The question here is which strain along [1-100] under uniaxial stress brings the transverse strain of NiO (R-3m) to 0.225 % within 0.050 %. It is answered with rigid-ion Morse calculations in LAMMPS. At settings other than -2, -1, +1 and +2 %, no runs could be done.

We start at +1 %, which gives -0.242 %.

Up to this point the value was too low. It is known that a crystal that is stretched in one direction usually shrinks across it, so the search moved to -1 % and obtained 0.255 %.

The result lies close enough to 0.225 % to count as a match, and the search stopped here.

By interpolation between the runs, exactly 0.225 % corresponds to about -0.88 %.